The aim is to find the thickness of a film with (010) faces at which the minimum direct gap of Cd3HgSe2S2 (Cm) equals 1.16 eV to within 0.04 eV. I use PBE calculations carried out with Quantum ESPRESSO. The settings available to me were 4.3, 6.5, 8.6 and 10.8 Å, and I have no results in between.

I start at 8.6 Å and obtain 1.32 eV.

The value so far exceeds the target. To find the right direction, I make a second run at 10.8 Å and find 1.14 eV.

This matches the target of 1.16 eV within the tolerance, so I stopped the search after two runs.